## Adjusting biaxial strain in the (0001) plane to reach a set in-plane stress in Te (P3_121)

The aim was to find the biaxial strain in the (0001) plane at which the in-plane stress of Te (P3_121) reached 0.387 GPa, within 0.050 GPa. Calculations with PBE in VASP were used to answer this. Runs were possible only at the following settings: -2, -1, +1 and +2 %.

At −2 %, the first run gave −0.547 GPa. At this point the result was too low. It is known that more stretching needs more tensile stress. The search therefore moved to +1 %, which gave 0.213 GPa.

The last two runs, joined by a straight line, pointed to about +1.7 %. At +2 %, the closest available setting, the result was 0.393 GPa. The result lay close enough to the target of 0.387 GPa, so the search stopped here.